Target: a defect formation energy of 2.355 eV, within 0.200 eV. Candidates: 16 point defects in crystals that contain bismuth. I calculate them one by one with rev-vdW-DF2, in VASP. Earlier calculations give the maximum shift of a host atom of each candidate:

| candidate | crystal structure | defect | max. shift of a host atom (Å) |
|---|---|---|---|
| Bi2Sb2Te5Se | Pm | Bi-on-Sb antisite (next to 1 Se and 5 Te), cell of 30 atoms | 0.09 |
| Bi3TeSe2 | P3m1 | Se-on-Bi antisite (site 6 of 6), cell of 36 atoms | 0.12 |
| BiI | C2/m | I vacancy (site 1 of 2), cell of 23 atoms | 0.48 |
| BiClO | P4/nmm | O vacancy, cell of 23 atoms | 0.27 |
| BiSbTe2S | Cm | Sb vacancy (6-fold site), cell of 29 atoms | 0.21 |
| BiSb5Te9 | P3m1 | Te vacancy (site 1 of 9), cell of 44 atoms | 0.14 |
| SnBiSbTe4 | R3m | Bi-on-Sb antisite, cell of 28 atoms | 0.06 |
| GeBiSb3Te7 | P3m1 | Sb-on-Te antisite (site 7 of 7), cell of 36 atoms | 0.12 |
| PbBi2Te4 | R-3m | Cu interstitial, cell of 29 atoms | 0.34 |
| BiSbTe2Se | P2/m | Sb interstitial, cell of 31 atoms | 2.63 |
| SnBi4Te7 | P-3m1 | Te-on-Bi antisite (site 2 of 2), cell of 36 atoms | 0.07 |
| BiC2O3 | C2/m | O vacancy (1-fold site), cell of 35 atoms | 0.59 |
| GeBi2Te4 | R-3m | Bi-on-Ge antisite, cell of 28 atoms | 0.19 |
| GeBi3SbTe7 | P3m1 | Sb-on-Bi antisite (site 3 of 3), cell of 36 atoms | 0.07 |
| BiSCl | Pnma | Bi interstitial, cell of 25 atoms | 1.64 |
| Bi2Sb2Te3S3 | R3m | Te-on-S antisite (site 3 of 3), cell of 30 atoms | 0.13 |

Earlier results for point defects in crystals that contain bismuth show that those with a larger maximum shift of a host atom mostly have a higher defect formation energy. I use this to choose candidates.

The first calculation, for the Bi-on-Ge antisite in GeBi2Te4, gives 0.295 eV.

Below target. The next choice is the Bi interstitial in BiSCl, with a larger maximum shift of a host atom of 1.64 Å, giving 2.248 eV.

That is the crystal sought. I needed two runs to find it.